# Selecting from crystals of space group Imm2 that contain tin by volume per atom

Goal: a volume per atom of 24.643 Å³ (tolerance 0.800 Å³) among 13 crystals of space group Imm2 that contain tin. Method: PBE in GPAW, one candidate per run.

The candidates and their known mean atomic mass are as follows.

| candidate | mean atomic mass (u) |
|---|---|
| Si2Sn | 58.3 |
| GeSn | 95.7 |
| HfSiGeSnO8 | 43.8 |
| Si4SnC5 | 29.1 |
| TiSnPb2O6 | 67.7 |
| Si3Ge5Sn2 | 68.5 |
| SiGeSn2O8 | 38.8 |
| Si2Ge2SnC | 55.4 |
| CsRbSnBrCl5 | 66.0 |
| Si4GeSn | 50.6 |
| ScSn2BiO6 | 58.7 |
| SiGeSn2 | 84.5 |
| SnGeSiC | 57.9 |

For crystals of space group Imm2 that contain tin, earlier results show that a higher mean atomic mass mostly goes with a larger volume per atom, and I choose the next candidate on that basis. I started with TiSnPb2O6 and obtained 13.619 Å³. Since the value falls short of the target, I took GeSn, whose mean atomic mass is higher at 95.7 u. The result was 29.821 Å³. Linear estimate: mean atomic mass of about 86.8 u. Nearest remaining candidate: SiGeSn2, 84.5 u. Result: 28.777 Å³. To bring the value down, I picked Si3Ge5Sn2, with a lower mean atomic mass (68.5 u), and got 24.903 Å³. This crystal is the one I was looking for.